The aim is to find the biaxial strain in the (11-20) plane at which MgPbSeS (R3m) has a density of 6.13 g/cm³ to within 0.01 g/cm³. Each run is a PBE calculation in VASP. Calculations are available only at -2.4, -1.6, -0.8 and 0 %.

We start at -0.8 % and obtain 6.02 g/cm³.

The current value is too low. It is known that stretching a crystal usually lowers its density. Accordingly, -2.4 % comes next and yields 6.12 g/cm³.

The tolerance is met, and the search concludes.